Among 13 crystals that contain boron, the search looks for one whose bulk modulus comes to 64.26 GPa, give or take 9.00 GPa, calculating candidates one by one with PBE in Quantum ESPRESSO 7.5. Each candidate's mean nearest-neighbour distance has been calculated before, and those values are collected below.

```
candidate,mean nearest-neighbour distance (Å)
B2AsN (P-4m2),1.79
B6As2PN3 (P31m),1.72
In2BAs2P (I-4m2),2.39
Al2BP2N (P3m1),1.96
BN (wurtzite),1.57
La3AlB (Pm-3m),2.87
VB (rock salt),2.14
AgBF4 (Cmcm),1.61
B2PN (P-4m2),1.74
B4PN3 (Cm),1.63
Ga3BP4 (P-43m),2.18
B4P3N (P-43m),1.80
MgB2 (P6/mmm),2.01
```

In earlier calculations on crystals that contain boron, a larger mean nearest-neighbour distance has mostly been accompanied by a lower bulk modulus, which gives the search a sensible direction.

1. The search starts with Al2BP2N, which gives 113.28 GPa.
2. Since the value is above the target, the search moves to a crystal with a larger mean nearest-neighbour distance, namely VB (2.14 Å), which gives 232.91 GPa.
3. Contrary to the rule of thumb, VB lands further from the target, a reminder that the mean nearest-neighbour distance does not tell the whole story. The search continues from here. Being too high, the result points towards a larger mean nearest-neighbour distance, so La3AlB is tried next. Its mean nearest-neighbour distance is 2.87 Å, and it yields 45.69 GPa.
4. The value lies below the target. A smaller mean nearest-neighbour distance is needed, and In2BAs2P, with 2.39 Å, gives 67.76 GPa.

That falls inside the tolerance, so this is the crystal the search set out to find.